The question addressed was at what strain along [010] under uniaxial stress the mean nearest-neighbour distance of HfNb2CN2 (Imm2) would be 2.2012 Å, with a tolerance of 0.0030 Å. It was answered by a series of PET-MAD-S 1.6 calculations in UPET. Only the settings -2.4, -1.2, 0, +1.2 and +2.4 % were accessible to the calculations.

The initial setting was 0 %, for which 2.2069 Å was obtained.
The current value was too high, and because stretching a crystal usually moves its atoms apart, the search turned to the side this implied. At -1.2 % the result was 2.1909 Å.
Between the neighbouring settings -1.2 % and 0 % the value passed the target of 2.2012 Å, yet both results remained outside the tolerance. Setting 0 % gave the closest value, 2.2069 Å, and a straight line through the two results reached the target near -0.4 %.